At which share of Sb replaced by Bi does the volume per atom of Ca4Sb2O (I4/mmm) reach 26.017 Å³, give or take 0.060 Å³? Calculations with SevenNet-0 in SevenNet 0.13.0 can answer that. Only 0, 25, 50, 75 and 100 % are available as settings for the runs.

The first run, at 75 %, gives 26.869 Å³. The value is above the target, and it is not yet clear which way the setting should change. At 100 % the result is 27.197 Å³.

The linear estimate from the last two runs is about 10 %. The nearest setting to that is 0 %, and the run there gives 25.991 Å³. That is within the tolerance, so the search ends here after three runs.